Search over strain along [100] under uniaxial stress for ScGa2InN4 (Pm). Target density: 5.364 g/cm³ ± 0.006 g/cm³. Method PBE, program unnamed. Runs are possible only at 0, +1.5, +3 and +4.5 %.

Run 1: 0 %, result 5.490 g/cm³. As stretching a crystal usually lowers its density, a value that is too high calls for a step toward +1.5 %. That run gives 5.449 g/cm³.

The last two runs put the target at about +4.6 % on a straight line. The closest setting, +4.5 %, gives 5.365 g/cm³. That meets the target of 5.364 g/cm³ within tolerance. Search closed after three runs.

For reference, the full sequence of runs is collected in the following table.

| strain (%) | density (g/cm³) |
|---|---|
| 0 | 5.490 |
| 1.5 | 5.449 |
| 4.5 | 5.365 |